At which strain along [001] under uniaxial stress does the Drude plasma energy of Rh (fcc) reach 10.368 eV, within 0.008 eV? Calculations with r2SCAN in the unnamed plane-wave code answer this. Calculations are available only at the following settings: -3, -2, -1 and 0 %.

At -3 %, the result is 10.393 eV. Starting at an extreme setting gave a value above the target. The remaining candidates therefore all lie on one side, and -2 % is tried next. The result is 10.355 eV. The search ends without a match. Settings -3 % and -2 % are neighbours, and their results enclose the target of 10.368 eV, yet both miss the tolerance. Closest is -2 % at 10.355 eV. Linear interpolation places the target near -2.3 %.